Target volume per atom within crystals that contain scandium

Among 12 crystals that contain scandium, one with a volume per atom of 11.404 Å³, within 0.100 Å³, is sought. Each candidate gets its own PBE calculation in VASP. Known mean atomic mass of each candidate:

| candidate | structure | mean atomic mass (u) |
|---|---|---|
| LaScGa2O6 | P4/mmm | 42 |
| Li2ScAlO4 | P-3m1 | 19 |
| ScAlGaBN4 | Aem2 | 26 |
| YSc2In2N5 | R-3m | 48 |
| Sc2AlGaO6 | R3 | 28 |
| ScAl2InN4 | P3m1 | 34 |
| ScTaSi2O8 | I-4m2 | 34 |
| Sc2AlN3 | I-4m2 | 26 |
| ScAlB4 | Pmmm | 19 |
| ScGa2Ru | Heusler | 71 |
| Sc3Al2GaN6 | C2/m | 29 |
| YScAlGaN4 | P2/m | 36 |

In crystals that contain scandium, mean atomic mass is a useful guide, since earlier results mostly pair a higher mean atomic mass with a larger volume per atom.

ScTaSi2O8 is calculated first and gives 10.647 Å³. To raise the result, the next crystal has a higher mean atomic mass: LaScGa2O6, at 42 u. Its calculation gives 11.424 Å³. The search ends here, with this crystal as the answer.